This section determines the biaxial strain in the (001) plane at which the Fermi velocity of AlGaAu (half-Heusler) equals 10.2 ×10⁵ m/s to within 0.1 ×10⁵ m/s, using PBEsol calculations in Quantum ESPRESSO 7.5. Only the settings 0, +1.5, +3 and +4.5 % are accessible to the calculations.

A first calculation at 0 % gives 11.4 ×10⁵ m/s. The search began at an extreme of the available settings. The value obtained there was too high, which leaves only settings on one side. Of these, +1.5 % is taken next and gives 11.1 ×10⁵ m/s. The change was in the right direction but insufficient, so the next run is made further on, at +3 %. It yields 10.6 ×10⁵ m/s. A linear estimate from the last two runs gives about +4.2 %. Since +4.5 % is the nearest available setting, it is used next, yielding 10.2 ×10⁵ m/s. Since this is within the tolerance, the search terminates here, having required four runs.